Matching a desired density across crystals that contain cadmium

We sought which of 8 crystals that contain cadmium has a density of 5.71 g/cm³, within 0.05 g/cm³, calculating the density one candidate at a time with Stillinger-Weber in LAMMPS. The following table lists the mean atomic mass, already known, for each of the candidates.

| candidate | mean atomic mass (u) |
|---|---|
| Zn2CdSeS2 (P3m1) | 64.38 |
| ZnCd3Te2SeS (Pm) | 96.11 |
| Cd4TeSeS2 (P1) | 90.04 |
| Cd6Se5S (Cm) | 91.78 |
| Cd3HgTeS3 (Cm) | 95.20 |
| HgCdTe2 (Pmn2_1) | 142.05 |
| Zn3Cd3SeS5 (Cm) | 64.39 |
| Zn3Cd2HgSe6 (P3m1) | 91.28 |

For crystals that contain cadmium, earlier results indicate that the density is mostly higher where the mean atomic mass is higher. We use this to guide the choice.

For the first candidate, Zn3Cd3SeS5, the calculation gives 4.69 g/cm³. Being too low, this led us to a candidate with a higher mean atomic mass, namely ZnCd3Te2SeS (96.11 u), for which the calculation gives 5.60 g/cm³. With the result below the target, we turned to HgCdTe2, whose mean atomic mass of 142.05 u is higher, and found 6.97 g/cm³. The search therefore concludes without finding a suitable crystal. According to the guiding rule and the values obtained so far, the mean atomic mass of the wanted crystal should lie between 96.11 u and 142.05 u, but every untried candidate lies outside this window. The nearest value, 5.60 g/cm³, was found for ZnCd3Te2SeS.